Calculations with SevenNet-l3i5+D3(BJ) in SevenNet 0.13.0 determine at which biaxial strain in the (001) plane the density of K4NaCl5 (C2/m) comes to 2.086 g/cm³ within 0.005 g/cm³. The available settings are limited to -2, -1, 0, +1 and +2 %.

The first run, at 0 %, gives 2.063 g/cm³. So far the result is too low. From physics, stretching a crystal usually lowers its density. This points to -1 %, and the run gives 2.089 g/cm³. The search therefore ends after two runs, since the result falls within the tolerance. We interpolate between the calculated points and find that exactly 2.086 g/cm³ lies near -0.88 %.